The aim is to find the biaxial strain in the (001) plane at which the in-plane stress of NaAlSi2O6 (C2/c) reaches 1.944 GPa, within 0.400 GPa. Calculations with r2SCAN in VASP answer this. Runs were possible only at the settings -1.5, -0.75, +0.75 and +1.5 %.

At -1.5 %, the calculation yields -4.723 GPa. The result so far is too low. It is known that more stretching needs more tensile stress. The next run therefore uses -0.75 %. It gives -2.267 GPa. A straight line through the last two runs reaches the target at about +0.54 %. The nearest available setting is +0.75 %. It gives 2.039 GPa. The tolerance is met, and the search stops after three runs.

All runs are collected in the following table. They appear in the order in which they were carried out.

| strain (%) | in-plane stress (GPa) |
|---|---|
| -1.5 | -4.723 |
| -0.75 | -2.267 |
| 0.75 | 2.039 |